Screening crystals that contain oxygen for a target minimum direct gap

Which of these 13 crystals that contain oxygen has a minimum direct gap of 2.041 eV, within 0.100 eV? The minimum direct gap is calculated with r2SCAN+D3(BJ) in GPAW 26.7.0, one candidate at a time. Each crystal structure had first been relaxed with PBEsol, and these calculations build on that. To guide the choice, the mean atomic mass is known for all candidates:

| candidate | mean atomic mass (u) |
|---|---|
| SnO2 (P3_221) | 50.2 |
| Cu3AgO2 (R-3m) | 55.1 |
| ZnCdGe2O6 (R3) | 41.9 |
| AlGaIn2O6 (P-6m2) | 42.2 |
| MgZnO2 (R-3m) | 30.4 |
| SiGe3O8 (Immm) | 31.2 |
| ZnCdO2 (P-4m2) | 52.4 |
| AlCuO2 (R-3m) | 30.6 |
| ZnCdO2 (P3m1) | 52.4 |
| Li4TeO5 (P-1) | 23.5 |
| AlNO4 (I-4) | 17.5 |
| Au8SO3 (P-42m) | 138.0 |
| NaCu3O2 (R-3m) | 40.9 |

The choice here is guided by earlier results for crystals that contain oxygen, where a higher mean atomic mass has mostly come with a smaller minimum direct gap.

1. The first candidate is ZnCdO2 (P-4m2), and its minimum direct gap comes out as 0.343 eV.
2. To bring the value up, a crystal with a lower mean atomic mass is needed. Li4TeO5, with a mean atomic mass of 23.5 u, gives 3.712 eV.
3. A straight line through the last two results puts the target at a mean atomic mass of about 37.8 u. Of the candidates left, NaCu3O2 comes nearest, at 40.9 u, and gives 1.541 eV.
4. That is below the target. Next comes SiGe3O8, with a lower mean atomic mass of 31.2 u, and it gives 2.968 eV.

After four runs, the search ends without a match. The results so far and the rule that guided the search point to a mean atomic mass between 31.2 u and 40.9 u, but none of the untried candidates falls in that range. The closest result was that of NaCu3O2, at 1.541 eV.